Which share of Se replaced by Te gives HfTiSe4 (single layer) the lattice parameter b we want?

At which share of Se replaced by Te does the lattice parameter b of HfTiSe4 (single layer) reach 6.72 Å, within 0.02 Å? I answer this with PBE calculations in VASP 6.6.1. Keep in mind that the calculations cover just 0, 25, 50, 75 and 100 %. Values in between were not computed.

The first calculation is at 50 %. It gives 6.51 Å.

This is too low, and one run does not tell me which way to go. So I make a second run at 25 %, which gives 6.43 Å.

Since the last step went the wrong way, I go to the other side, to 75 %, and obtain 6.61 Å.

The last step went the right way but not far enough, so I go further, to 100 %. This gives 6.72 Å.

This meets the target of 6.72 Å within the tolerance, and the search stops.